# Adjusting the biaxial strain in the (001) plane to obtain the required in-plane stress in KNbO3 (cubic perovskite)

Using VASP with LAK, a series of runs is made to locate the biaxial strain in the (001) plane at which the in-plane stress of KNbO3 (cubic perovskite) matches 8.447 GPa to within 0.900 GPa. Only the settings -2, -1, +1 and +2 % are available for these runs.

A first calculation at −1 % returns −4.831 GPa. The value so far is too low. Since more stretching needs more tensile stress, the next setting lies on the side this indicates, and +1 % gives 4.253 GPa.

On a linear estimate from the two most recent runs, the target lies near +1.9 %. A run at +2 %, the nearest available setting, gives 8.082 GPa. The result is within tolerance, which concludes the search.